**Screening crystals that contain molybdenum by volume per atom**

Among 11 crystals that contain molybdenum, one with a volume per atom of 8.82 Å³ is sought, within 0.20 Å³. The volume per atom comes from HSEsol runs in the unnamed plane-wave code, one candidate after the other. For every candidate the mean atomic mass is known in advance:

\begin{tabular}{lr}
\hline
candidate & mean atomic mass (u) \\
\hline
Ni3Mo (Pmmn) & 68.0 \\
Ti3Cu2Mo (P4/mmm) & 61.1 \\
Nb4MoC2N3 (P-6m2) & 53.4 \\
CrMoP2 (P-6m2) & 52.5 \\
MoB (I4\_1/amd) & 53.4 \\
TiV2MoN4 (P3m1) & 37.7 \\
RuMo2 (I4/mmm) & 97.7 \\
MoB (Cmcm) & 53.4 \\
GaMo2C (P6\_3/mmc) & 68.4 \\
RuMo (Pmma) & 98.5 \\
CoMo (Pmma) & 77.4 \\
\hline
\end{tabular}

Earlier results for crystals that contain molybdenum show that those with a higher mean atomic mass mostly have a larger volume per atom. This guides the choice of candidate. First: Ni3Mo. Result: 11.13 Å³. Above the target. CrMoP2 has a lower mean atomic mass, 52.5 u, and gives 12.74 Å³. CrMoP2 breaks the rule of thumb by moving away from the target. The mean atomic mass is not the only factor. The search continues from here. Since the value is too high, TiV2MoN4 is tried next for its lower mean atomic mass of 37.7 u. It gives 8.82 Å³. That matches 8.82 Å³ within the tolerance. The search stops after three runs.